**Finding the pressure that gives Si3Ge (R3m) the right lattice parameter c**

To settle which pressure yields a lattice parameter c of 18.9230 Å for Si3Ge (R3m), within 0.0060 Å, a series of PET-OMAD-S calculations was run in UPET. Because runs can only be performed at 0, 0.5, 1 and 1.5 GPa, the question comes down to choosing among these settings.

To begin with, a run at 0 GPa gives 18.9962 Å.

It is known that pressure usually shortens the lattice parameters. Since the value found so far is too high, the search shifts accordingly to 1 GPa, where the result is 18.9210 Å.

That falls inside the tolerance, which brings the search to a close.